Search among crystals that contain magnesium for a wanted Grüneisen parameter

This search went through 14 crystals that contain magnesium to find one with a Grüneisen parameter of 1.83, within 0.05, with the Grüneisen parameter obtained for each candidate in turn from LDA calculations in VASP.

Before the search began, we collected the Debye temperature of each candidate from earlier calculations, as shown in the table.

\begin{tabular}{lr}
\hline
candidate & elastic Debye temperature (K) \\
\hline
MgS (rock salt) & 589.6 \\
MgO (zinc blende) & 598.9 \\
MgB2 (P6/mmm) & 1078.0 \\
MgTl (CsCl type) & 101.1 \\
MgHg (CsCl type) & 159.7 \\
Mg2Si (antifluorite) & 574.4 \\
Mg8Si3Ge (Pm-3m) & 527.2 \\
Mg8SiGe3 (Pm-3m) & 467.8 \\
MgTiB4 (Pmmm) & 1171.7 \\
MgNiSb (half-Heusler) & 363.2 \\
MgZnTe2 (P-4m2) & 201.3 \\
LiMgN (half-Heusler) & 924.1 \\
MgPtSb (half-Heusler) & 250.0 \\
Mg4SiGe (P4/mmm) & 495.3 \\
\hline
\end{tabular}

Among crystals that contain magnesium, earlier results indicated that the Grüneisen parameter was mostly smaller where the Debye temperature was higher. The search was guided by this.

We started with MgNiSb, which gave 1.70. The value fell short of the target, so the search turned to a crystal with a lower Debye temperature, MgPtSb at 250.0 K. The result was 1.81. With this result close enough to 1.83, the search among the crystals was complete.